### TiMoN2 (R-3m): pressure required for a target mean nearest-neighbour distance

Search over the pressure for TiMoN2 (R-3m), target mean nearest-neighbour distance 2.078 Å, tolerance 0.001 Å. Method PET-OMAD-S, program UPET. Settings that can be run are limited to 0, 3, 6 and 12 GPa.

Run 1, at 0 GPa, gives 2.103 Å. The value is too high. Pressure usually brings the atoms closer together, so the search moves to 6 GPa, which gives 2.090 Å. The last two runs, joined by a straight line, put the target near 11.5 GPa. At 12 GPa, the nearest setting, the result is 2.078 Å. The target was 2.078 Å, and this result is within tolerance. Done.